Finding a crystal with a set effective hole mass among crystals of three elements

Which of 9 crystals of three elements reaches an effective hole mass of 0.77 mₑ? A deviation of up to 0.04 mₑ is accepted. The candidates are calculated one after the other, using LDA in Quantum ESPRESSO 7.5. Before these calculations, all structures were relaxed with PBEsol.

The minimum direct gap of each candidate is known from earlier calculations. The values are listed below.

```
candidate  structure  minimum direct gap (eV)
Si2SnC3       Cmc2_1                    2.489
ScAl3N4         P3m1                    2.947
KNaTe         P4/nmm                    1.824
Ga4In3P7         R3m                    0.606
AlIn2N3           R3                    0.632
YAlN2           R-3m                    2.005
Sc2AlN3           R3                    2.074
NbVO5             Cm                    1.895
La2I3Br3         P-6                    2.579
```

The choice of candidates relies on earlier results for crystals of three elements. There, the effective hole mass mostly rises with the minimum direct gap. Those with a larger minimum direct gap mostly have a larger effective hole mass.

1. Run 1: NbVO5. Result: 2.03 mₑ.
2. The last result is too high. A crystal with a smaller minimum direct gap is next. This is AlIn2N3, with a minimum direct gap of 0.632 eV. It gives 0.31 mₑ.
3. Too low. The next pick is KNaTe, whose minimum direct gap is larger, at 1.824 eV. It gives 0.64 mₑ.

Outcome: no crystal found. Range expected for the minimum direct gap: 1.824 eV to 1.895 eV. This range follows from the results so far and the search rule. No untried candidate lies within it. Closest result: 0.64 mₑ, obtained for KNaTe. Runs made in total: three runs.